Finding the biaxial strain in the (001) plane that gives Sc2AlN3 (Immm) the wanted density

Goal: find the biaxial strain in the (001) plane at which Sc2AlN3 (Immm) has a density of 4.134 g/cm³, give or take 0.006 g/cm³. Method: PET-OMat-S in UPET 0.3.1. For this check, the available settings are -0.5, 0, +0.5 and +1 %, so the answer has to come from one of those.

At +1 % the result is 4.084 g/cm³. Stretching a crystal usually lowers its density. Given that the value is too low, +0.5 % is the sensible next setting, and it gives 4.116 g/cm³. A linear estimate gives about +0.22 %. The closest available setting is 0 %, with 4.148 g/cm³. The target of 4.134 g/cm³ lies between the results for 0 % and +0.5 %, which are neighbouring settings, but neither result is within the tolerance. The closest is 0 %, with 4.148 g/cm³. A straight line between the two results reaches the target at about +0.22 %.